## A screen of crystals of space group C2/m that contain germanium for a given formation energy

Which of 8 crystals of space group C2/m that contain germanium has a formation energy of −0.739 eV/atom, within 0.080 eV/atom? We calculate the formation energy for one candidate at a time, with PBE in VASP.

The volume per atom of every candidate is known from earlier calculations. Here they are.

| candidate | volume per atom (Å³) |
|---|---|
| Na2GePbS4 | 22.4 |
| Tm2CoGe2 | 19.1 |
| Sc4GeO8 | 12.3 |
| Al4GeO8 | 10.2 |
| Ga4GeO8 | 11.4 |
| Ho2CoGe2 | 19.6 |
| In4GeO8 | 14.1 |
| Co4NiPdGe2O8 | 10.4 |

Earlier results for crystals of space group C2/m that contain germanium show a pattern. Those with a larger volume per atom mostly have a higher formation energy. We use this to choose the next candidate.

We start with Al4GeO8. The result is −2.705 eV/atom. Too low. We need a larger volume per atom, so we take Ho2CoGe2 (19.6 Å³). It gives −0.754 eV/atom. It is within the tolerance, so the search ends with this crystal.